# Searching crystals that contain tin for a given elastic constant C44

Out of 10 crystals that contain tin, which one has an elastic constant C44 of 36.5 GPa, to within 2.0 GPa? I calculated the candidates one by one with CHGNet 0.3.0 in the chgnet package. Here is the volume per atom for each candidate, taken from earlier calculations:

| candidate | volume per atom (Å³) |
|---|---|
| ZnSnP2 (I-42d) | 23.2 |
| SnO2 (P4_2/mnm) | 12.6 |
| Sr3HfSn2O9 (P4/mmm) | 14.0 |
| Sc2NiSnO6 (P-6m2) | 12.4 |
| KLaSn2O6 (P4/mmm) | 13.9 |
| Rb2SnF6 (P-3m1) | 18.5 |
| MgSnO3 (cubic perovskite) | 13.1 |
| SnSe (rock salt) | 27.8 |
| SnSO (P2_13) | 16.2 |
| PtSn2 (fluorite) | 23.1 |

To choose the next candidate, it helps that for crystals that contain tin a larger volume per atom has mostly gone with a lower elastic constant C44 in earlier results.

For the first calculation I took Sr3HfSn2O9. The result is 59.4 GPa.

This is too high. Going to a larger volume per atom leads to Rb2SnF6, at 18.5 Å³, which gives 7.9 GPa.

Drawing a straight line through the last two points, the target corresponds to a volume per atom near 16.0 Å³. The nearest remaining crystal is SnSO (16.2 Å³), which gives 36.3 GPa.

That is within tolerance, so this crystal is the answer to the search.